Among 11 crystals of space group P4/nmm that contain silver, a crystal with a density of states near the Fermi level of 0.550 states/eV per atom is sought, with a tolerance of 0.020 states/eV per atom. Each candidate is calculated in turn, using PBEsol in the unnamed plane-wave code.

The candidates are listed below together with their mean nearest-neighbour distance. Each value is taken from earlier calculations.

| candidate | mean nearest-neighbour distance (Å) |
|---|---|
| AgPt | 2.772 |
| AgMo | 2.668 |
| HfAg | 2.856 |
| ThAgPO | 2.501 |
| Cu2Ag3 | 2.650 |
| InAgSe2 | 2.731 |
| Cu2Ag | 2.477 |
| NiAg2Sn | 2.698 |
| ZrAg | 2.878 |
| AlAgSi | 2.511 |
| AlAg | 2.784 |

The choice of candidates rests on earlier results for crystals of space group P4/nmm that contain silver. In these, the density of states near the Fermi level is mostly higher where the mean nearest-neighbour distance is larger.

The first candidate, ThAgPO, gives 0.027 states/eV per atom. Since the result is too low, AlAg is chosen next for its larger mean nearest-neighbour distance of 2.784 Å. It yields 0.385 states/eV per atom. Being below the target, this calls for a candidate with a larger mean nearest-neighbour distance. ZrAg, at 2.878 Å, gives 0.560 states/eV per atom. The result meets the target of 0.550 states/eV per atom within the tolerance. This crystal is the one sought, and the search ends after three runs.